Here we search for the pressure that brings the lattice parameter c of Si2GeO6 (C222) to 5.663 Å, to within 0.004 Å. Each trial is a calculation with rigid-ion Morse in LAMMPS 22 Jul 2025. Only 0, 3, 6 and 12 GPa are available as settings for the runs, and any answer must be chosen from among them.

Our first calculation, at 3 GPa, yields 5.714 Å. Because the current value is too high, we need to push it the other way. Here a basic physical fact helps: pressure usually shortens the lattice parameters. Following it, we choose 6 GPa and obtain 5.689 Å.

From a linear estimate based on the latest two runs, the target should be reached at about 9.1 GPa. We choose 12 GPa as the nearest setting and obtain 5.664 Å. That result is close enough to the target, 5.663 Å, and the search ends after three runs.

The following table sums up each run discussed so far, starting with the earliest.

| pressure (GPa) | c (Å) |
|---|---|
| 3 | 5.714 |
| 6 | 5.689 |
| 12 | 5.664 |